Share of Ba replaced by Sr and the volume per atom of BaSnO3 (cubic perovskite)

For BaSnO3 (cubic perovskite), the share of Ba replaced by Sr is sought at which the volume per atom equals 13.16 Å³, with a tolerance of 0.04 Å³. The values are obtained from calculations with LDA in VASP. Calculations can be performed only at the following settings: 0, 33.3, 66.7 and 100 %.

The starting point is 0 %, which gives 13.68 Å³.

The search began at the edge of the range of settings, where the computed value proved too high. All remaining candidates lie on a single side, and among them 33.3 % is examined next, with a result of 13.47 Å³.

The last step went in the right direction but not far enough. The next run is therefore made at 66.7 %, further along, and gives 13.27 Å³.

A straight line fitted to the last two values meets the target at approximately 85 %. The run at 100 %, the setting closest to this estimate, returns 13.07 Å³.

The target of 13.16 Å³ is bracketed by the results for 66.7 % and 100 %, which are neighbours among the available settings, and neither is within the tolerance. The setting 100 % comes nearest, with 13.07 Å³, and a straight-line interpolation suggests that the target corresponds to about 85 %.

The table that follows lists each run in the order in which it was made.

| share replaced (%) | volume per atom (Å³) |
|---|---|
| 0 | 13.68 |
| 33.3 | 13.47 |
| 66.7 | 13.27 |
| 100 | 13.07 |